Search among films that contain germanium for a target surface energy

This section records a search among 12 films that contain germanium for one with a surface energy of 1.380 J/m², within 0.050 J/m². Each candidate was calculated in turn with MACE-MPA-0+D3(BJ) in MACE 0.3.16.

For each candidate, the mean nearest-neighbour distance is already known from earlier calculations. I collect these values in the following table.

```
candidate           crystal structure    film  mean nearest-neighbour distance (Å)
Mg2Ge3O8(100)                    C2/m   4.9 Å                                1.894
SiGeO4(001)                    P2_1/c   9.3 Å                                1.743
TiNiGe(100)                      Pnma  12.3 Å                                2.376
HfGeO4(100)                      Cmmm  16.5 Å                                1.923
ThGeO4(001)                    I4_1/a  11.5 Å                                1.877
GeS2(0001)                     P3_221   9.2 Å                                2.169
GeSnO4(001)                    P2_1/c   7.7 Å                                1.891
ZrGeO4(100)                      Cmmm   6.5 Å                                1.904
Al2Ga2GeO8(001)                  C2/m   7.6 Å                                1.824
Ge3N4(0001)                    P6_3/m   6.2 Å                                1.791
Si3Ge6SnPb2(10-10)               P31m  18.7 Å                                2.495
Ge2N2O(010)                    Cmc2_1   5.8 Å                                1.769
```

For films that contain germanium, earlier results indicate that a larger mean nearest-neighbour distance mostly goes with a smaller value of surface energy, and I chose the candidates with this in mind.

For the first candidate, ZrGeO4(100), the surface energy is 0.849 J/m². The result lies below the target, so the next candidate was SiGeO4(001), with a smaller mean nearest-neighbour distance of 1.743 Å. Its result is 2.009 J/m². A straight line through the last two results puts the target at a mean nearest-neighbour distance of about 1.830 Å. Of the remaining candidates, Al2Ga2GeO8(001) comes nearest, at 1.824 Å. It gives 1.350 J/m². So this is the crystal that the search was meant to find, reached after three runs.